Goal: find the pressure at which the density of SiGe (zinc blende) reaches 4.117 g/cm³, within 0.009 g/cm³. We run LDA calculations in Quantum ESPRESSO. We can run the calculations only at 0, 1, 2, 3 and 4 GPa.

We start at 0 GPa and get 4.030 g/cm³. The value so far is too low. Since pressure raises the density, the next run moves to 1 GPa, which gives 4.075 g/cm³. The linear estimate from the last two runs points to 1.9 GPa. We run at 2 GPa, the closest setting we have, and get 4.120 g/cm³. The value is close enough to 4.117 g/cm³, so the search closes after three runs.